The task is to find the biaxial strain in the (0001) plane at which the density of MoTeSe (P6_3mc) reaches 7.677 g/cm³, within 0.020 g/cm³. This is determined by calculations with LDA in CP2K 2026.2. Runs are limited to -1.6, -0.8, 0, +0.8 and +1.6 %.

The first run, at 0 %, gives 7.594 g/cm³. So far the value is too low. It is known that stretching a crystal usually lowers its density. The next setting is therefore −1.6 %, which gives 7.775 g/cm³. A straight line through the last two points meets the target at about −0.73 %, so the next run is at −0.8 %, the nearest available setting. It gives 7.684 g/cm³. The deviation from the target is within the tolerance, which ends the search.

All runs are summarised below in the order of execution.

| strain (%) | density (g/cm³) |
|---|---|
| 0 | 7.594 |
| −1.6 | 7.775 |
| −0.8 | 7.684 |